### A search among crystals of three elements for a wanted volume per atom

There are 11 crystals of three elements to choose from. The aim is a volume per atom of 18.4 Å³, within 0.6 Å³. Candidates are calculated one after the other with AM05 in SIESTA.

For every candidate, the mean atomic mass is already known. The table lists it.

| candidate | mean atomic mass (u) |
|---|---|
| In4Sb3P (P-43m) | 107 |
| ZnCd3S4 (Cmmm) | 66 |
| GaIn10Sn (C2) | 111 |
| TiNb3N4 (R-3m) | 48 |
| MgZrS3 (Cm) | 42 |
| HfTiO4 (P-4m2) | 48 |
| YScCu2 (P4/mmm) | 65 |
| ZnCO3 (R-3c) | 25 |
| Al2B3Sb5 (I-4m2) | 70 |
| Ti2MoN3 (Immm) | 39 |
| CdCu3O4 (P3m1) | 46 |

For crystals of three elements, earlier results indicate that the mean atomic mass and the volume per atom tend to rise together. This informs which candidate to try. First, TiNb3N4 is calculated. Its volume per atom is 10.2 Å³. This is too low. The next candidate should have a higher mean atomic mass. We take Al2B3Sb5, with a mean atomic mass of 70 u. It gives 22.3 Å³. A linear estimate from the last two results points to a mean atomic mass near 63 u. The closest candidate left is YScCu2, with 65 u. Its value is 18.2 Å³. This crystal meets the requirement, and the search ends.